Which of the crystals that contain selenium reaches a target Young's modulus

Candidates from a set of 12 crystals that contain selenium are calculated one at a time with PET-OMat-S+D3(BJ) in UPET 0.3.1, until one shows a Young's modulus of 43 GPa within 2 GPa.

Earlier calculations report the volume per atom of all candidates, and the table below summarises these values.

```
candidate,structure,volume per atom (Å³)
GaIn3SeS3,Pm,25.74
Bi4Se3SCl4,Pm,27.11
Sb4As4Te6Se5S,P-1,26.75
CaMg2Se3,P-3m1,21.66
WMoSe3S,Cm,19.31
WMoTe2Se2,Pmn2_1,22.97
Hf2SeS3,P3m1,22.21
HgPbSe2,P3m1,31.88
ZnCd3Se3S,Pm,26.16
HfGeSn3Se5S5,P3m1,23.21
AlInTeSe,Pm,29.55
Ga8Te4SeS3,P3m1,26.05
```

We rely on earlier results for crystals that contain selenium, in which a larger volume per atom mostly accompanies a lower Young's modulus, to select among the candidates.

For HgPbSe2, the first candidate, we obtain a Young's modulus of 19 GPa.

Being below the target, this points to a crystal with a smaller volume per atom, and AlInTeSe, at 29.55 Å³, yields 38 GPa.

Since the result is too low, the next candidate has a smaller volume per atom. For Bi4Se3SCl4 (27.11 Å³), we obtain 35 GPa.

The calculation for Bi4Se3SCl4 runs against the rule of thumb and moves away from the target, so factors besides volume per atom play a role. We continue. To bring the value up, we select Ga8Te4SeS3, whose volume per atom of 26.05 Å³ is smaller, and obtain 44 GPa.

This crystal is the one sought, and the search ends.